Goal: find the share of Ca replaced by Cd at which the density of CaCN2 (R-3m) reaches 3.1 g/cm³, within 0.1 g/cm³. Calculations with PBEsol in VASP. The grid of settings is fixed at 0, 33.3, 66.7 and 100 %, so every run has to use one of these.

At 0 % the result is 2.3 g/cm³. Starting at an end of the range gave a value that was too low. That leaves settings on one side only. The next run uses 66.7 % and gives 4.0 g/cm³. A straight line through the last two runs reaches the target near 31 %. Nearest available setting 33.3 % gives 3.1 g/cm³. This is within tolerance of the target, so the search ends.